This memo describes a search among 12 crystals of space group P2_1/m for a crystal whose band gap is 2.368 eV, within 0.200 eV. Each candidate is calculated in turn with PBE in GPAW 26.7.0. Structural relaxation was done in advance with PBEsol, and these calculations start from the relaxed structures. For each candidate, the mean atomic mass is already known and is given in the following table.

```
candidate  mean atomic mass (u)
NiPdGe2                   77.59
ZrHfO4                    55.62
Si2GeSn                   61.88
ZrHfSe4                   97.60
MnRuP2                    54.49
HfSi2N4                   41.53
Co2NiIr                   92.19
CoPt3Si4                  94.56
BaSeO3                    52.86
ZrTiSe4                   75.83
Na5InSe4                  54.57
MgSb2                     89.27
```

In earlier results for crystals of space group P2_1/m, the mean atomic mass and the band gap mostly move in opposite directions, so that a higher mean atomic mass tends to mean a smaller band gap. The candidates are picked with this in mind.

The search begins with MgSb2. Its band gap is 0.000 eV. That is too low. A candidate with a lower mean atomic mass is needed, so Si2GeSn (61.88 u) comes next and gives 0.175 eV. Since the value is too low, the next choice is HfSi2N4, with a lower mean atomic mass of 41.53 u. The result is 2.279 eV. That value is close enough to 2.368 eV, so this crystal is the one sought, found after three runs.